The task is to find a crystal with a density of 6.10 g/cm³, within 0.20 g/cm³, among 10 crystals of three elements. Calculations run one by one with PBE in VASP 6.6.1. Candidates and their known mean atomic mass:

```json
[
  {"candidate": "Hf2TaO3", "structure": "R-3m", "mean atomic mass (u)": 97.7},
  {"candidate": "ZnGeP2", "structure": "I-42d", "mean atomic mass (u)": 50.0},
  {"candidate": "BeHF3", "structure": "cubic perovskite", "mean atomic mass (u)": 13.4},
  {"candidate": "GeSn3O", "structure": "R3", "mean atomic mass (u)": 89.0},
  {"candidate": "Cd3TeO2", "structure": "P6/mmm", "mean atomic mass (u)": 82.8},
  {"candidate": "Ca4Si3N", "structure": "P1", "mean atomic mass (u)": 32.3},
  {"candidate": "ScGa2N3", "structure": "Cmc2_1", "mean atomic mass (u)": 37.7},
  {"candidate": "ScB2Sb3", "structure": "Cmmm", "mean atomic mass (u)": 72.0},
  {"candidate": "B2SbI3", "structure": "P4mm", "mean atomic mass (u)": 87.3},
  {"candidate": "Al3BiO3", "structure": "P2_1/m", "mean atomic mass (u)": 48.3}
]
```

Guide for this search: among crystals of three elements, those with a higher mean atomic mass mostly have a higher density. This comes from earlier results. Starting candidate: B2SbI3, with 4.81 g/cm³. The result is below the target. Hf2TaO3 has a higher mean atomic mass (97.7 u) and is tried next. It gives 10.47 g/cm³. By a straight line through the last two points, the target lies at a mean atomic mass of about 89.7 u. The next pick is GeSn3O (89.0 u), which gives 6.23 g/cm³. This is the crystal that was looked for. The search ends here.